For MgGeO2 (C2/m), the pressure was sought at which the minimum direct gap equalled 2.603 eV to within 0.008 eV. The minimum direct gap was calculated with LDA using CP2K 2026.2. These calculations were performed on structures relaxed in advance with rev-vdW-DF2. Only the settings 0, 5, 10 and 20 GPa were accessible to the calculations.

The search began at 0 GPa, where the result was 2.481 eV. Because the opening run sat at an extreme of the range and its result fell short of the target, the search continued from the one side left open. Setting 5 GPa was tried next and yielded 2.579 eV.

Although the previous step moved towards the target, it fell short, and a run at 10 GPa followed. The result was 2.601 eV. The value was within the tolerance, so the search concluded after three runs.

The runs were made in the order shown in the table below.

```
pressure (GPa)	minimum direct gap (eV)
0	2.481
5	2.579
10	2.601
```